## Selecting the share of Br replaced by Cl for a given band gap in K2PdBr4 (P4/mmm)

This section seeks the share of Br replaced by Cl for which K2PdBr4 (P4/mmm) attains a band gap of 2.78 eV, allowing a deviation of 0.03 eV. The band gap is calculated with HSE06 using Quantum ESPRESSO. Structural relaxation had been carried out beforehand with PBEsol, and the resulting structures were used without further change. Runs were possible at 0, 25, 75 and 100 % only, and the discussion below is confined to these settings.

The search begins at 25 %, where the result is 2.55 eV.

As the value falls short of the target and the direction of change is not yet known, a second run is carried out at 0 %. It gives 2.50 eV.

The value moved away from the target, so the next calculation is made on the opposite side, at 75 %. It gives 2.78 eV.

With this result, the target of 2.78 eV is met within the tolerance, and the search concludes after three runs.